**Search of crystals that contain antimony by maximum atomic spin moment**

Which of 8 crystals that contain antimony has a maximum atomic spin moment of 3.1 μB, within 0.1 μB? The maximum atomic spin moment is calculated for one candidate at a time, with LDA in FLEUR MaX-R8.1. All structures had been relaxed with PBE first. That is a different method from the one used here. Earlier calculations provide the density of states near the Fermi level. The table shows it for each candidate.

| candidate | DOS within 0.2 eV of the Fermi level (states/eV per atom) |
|---|---|
| LaMnSbO (P4/nmm) | 0.84 |
| Ce2Sb (I4/mmm) | 4.10 |
| MnNi2Sb (Heusler) | 0.60 |
| Mn6AlBSb (P-6) | 1.14 |
| Fe2Cu2SbAs (P4mm) | 0.70 |
| FeSbAsS (P4/nmm) | 0.76 |
| MnPd2Sb (Heusler) | 0.46 |
| ErSb (rock salt) | 8.39 |

Among crystals that contain antimony, earlier results link density of states near the Fermi level and maximum atomic spin moment. A higher density of states near the Fermi level mostly means a smaller maximum atomic spin moment. We pick candidates on that basis.

We begin with MnNi2Sb and get 3.4 μB. Too high. Next is LaMnSbO, whose density of states near the Fermi level is higher (0.84 states/eV per atom). The result is 3.1 μB. So this is the crystal we wanted. It meets 3.1 μB.